Runs with PBE0@PBE in GPAW are used to determine the thickness of a film with (110) faces at which CdTe (zinc blende) has an electron affinity of 3.46 eV, within 0.02 eV. The crystal structures were relaxed beforehand with PBEsol. The settings open to calculation are limited to 6.9, 11.5, 16.1 and 20.6 Å.

Starting at 11.5 Å, the result is 3.32 eV. The result falls short of the target, and a second point is needed to see which way to go. At 6.9 Å the value is 3.11 eV. This moved away from the target. A run on the other side, at 16.1 Å, gives 3.47 eV. This lies within the tolerance, so the search ends here.

Below is the full set of runs, listed in the order performed.

| thickness (Å) | electron affinity (eV) |
|---|---|
| 11.5 | 3.32 |
| 6.9 | 3.11 |
| 16.1 | 3.47 |